### Looking through crystals that contain magnesium for a given minimum direct gap

The task is to find, among 13 crystals that contain magnesium, one with a minimum direct gap of 1.14 eV (within 0.10 eV). Candidates are calculated one by one using SCAN in VASP. Before the calculations, each structure was relaxed with PBEsol. The candidates and their known mean atomic mass are as follows.

| candidate | structure | mean atomic mass (u) |
|---|---|---|
| MgZn2CdO4 | Pm | 41.43 |
| Mg2Zn3O5 | I-4m2 | 32.47 |
| MgGaInO4 | Imma | 38.98 |
| MgHgO2 | P-4m2 | 64.22 |
| MgZnAl4Se8 | F-43m | 59.24 |
| Mg2CrSeO8 | Amm2 | 25.63 |
| Mg2ZnO3 | P-3m1 | 27.00 |
| MgZn3Se4 | Cm | 67.04 |
| MgZn3Te4 | Cm | 91.36 |
| MgCd3Se3S | R3m | 78.81 |
| Mg3ZnO4 | I4/mmm | 25.29 |
| MgTa2O6 | P4_2/mnm | 53.58 |
| MgSc4ZnO8 | F-43m | 28.39 |

The choice is guided by earlier results for crystals that contain magnesium. There, crystals with a higher mean atomic mass mostly had a smaller minimum direct gap. Candidate one is Mg2Zn3O5, which gives 1.84 eV. That is above the target. A crystal with a higher mean atomic mass should help, so MgZn2CdO4 (41.43 u) is next, giving 1.19 eV. Found it after two runs. The search ends.